**ZrSi3O8 (Fmm2): adjusting share of Si replaced by Sn to reach a set band gap**

We looked for the share of Si replaced by Sn at which ZrSi3O8 (Fmm2) has a band gap of 2.999 eV, to within 0.100 eV, using RPBE in GPAW 26.7.0. We did not relax the structures again. They had been relaxed earlier with PBE. Calculations could be set up at 0, 33.3, 66.7 and 100 % and at no other settings.

The first run, at 0 %, gave 4.850 eV. After the first run at the end of the range gave too high a value, the only settings left were on one side of it. We ran 33.3 % next. The result was 3.530 eV. The last step went the right way but not far enough, so the next run was at 66.7 %, further on. It gave 3.038 eV. With 3.038 eV at 66.7 %, the 2.999 eV target was reached in three runs.